Using SCAN in VASP, the effective hole mass was computed candidate by candidate to find, among 11 crystals that contain silicon, one at 0.59 mₑ within 0.06 mₑ.

Prior calculations supplied the band gap for the candidates, which is tabulated as follows.

| candidate | band gap (eV) |
|---|---|
| Zr2Si3C5 (P3m1) | 1.129 |
| SiGe (wurtzite) | 0.664 |
| KAlSiO4 (P6_3) | 5.173 |
| SiSe2 (P3_221) | 2.023 |
| La3AgSiS7 (P6_3) | 2.267 |
| Si2GeC3 (P6_3mc) | 2.225 |
| KScSiO4 (P6_3) | 4.743 |
| Si5C7 (P1) | 1.181 |
| ZrSiO4 (Pmn2_1) | 3.066 |
| HfSi4GeC6 (P3m1) | 1.018 |
| ZrSi4GeN8 (F-43m) | 3.288 |

Among crystals that contain silicon, a larger band gap had mostly gone with a larger effective hole mass in earlier results, and this was used to select the next candidate.

1. The calculation for La3AgSiS7, the first candidate, yielded 1.27 mₑ.
2. The value lay above the target, and the search moved to a smaller band gap. The candidate HfSi4GeC6, with a band gap of 1.018 eV, gave 0.60 mₑ.

After two runs, HfSi4GeC6 was found to meet the target, with 0.60 mₑ.